# Solving for share of W replaced by Mo: the electron affinity of W2SeS3 (single layer)

The task: find the share of W replaced by Mo at which W2SeS3 (single layer) has an electron affinity of 3.50 eV, to within 0.01 eV. We compute with HSE06@PBE in GPAW. Before these calculations, LDA relaxes the crystal structures. Runs are possible at 0, 25, 50, 75 and 100 %, and at no other setting.

A first run at 0 % returns 3.21 eV.

We start at the end of the available settings, and the value comes out too low. The remaining settings all lie on one side, so we take 50 % next and find 3.43 eV.

The last two runs, joined by a straight line, reach the target near 66 %. The run at 75 %, the nearest setting, returns 3.46 eV.

The last step went the right way but not far enough, so we go on to 100 %. It gives 3.50 eV.

The result meets the target 3.50 eV within the tolerance, and we stop here after four runs.